In this search, the setting that changes is the strain along the line at right angles to a shortest lattice vector under uniaxial stress, and the goal is a minimum direct gap of 1.11 eV for Bi4Te3S3 (single layer), within 0.01 eV. All runs use PBEsol in VASP. Only the following settings can be computed: 0, +1, +2 and +3 %.

At 0 %, the starting point, the result is 1.20 eV.

The first run already used a setting at one end of the available range, and its result came out too high. That leaves only settings on one side to try, so the next run uses +2 %. It gives 1.11 eV. This is close enough to the target of 1.11 eV, so the search stops after two runs.